Tuning the density of Sc6InN7 (R-3m) by biaxial strain in the (0001) plane

For Sc6InN7 (R-3m) I looked for the biaxial strain in the (0001) plane that gives a density of 4.908 g/cm³, accepting a deviation of up to 0.020 g/cm³. The calculations were done with PBEsol in VASP. For this check, calculations are possible at 0, +1.5, +3 and +4.5 % only, and I cannot add intermediate settings.

My first setting was +3 %, which gives 4.807 g/cm³. Status: the value is too low. From physics, stretching a crystal usually lowers its density. I therefore ran 0 % next, which returned 5.026 g/cm³. A straight line through the last two runs reaches the target at about +1.6 %. The nearest available setting is +1.5 %, which gives 4.914 g/cm³. This is close enough to the target of 4.908 g/cm³, and the search ends after three runs.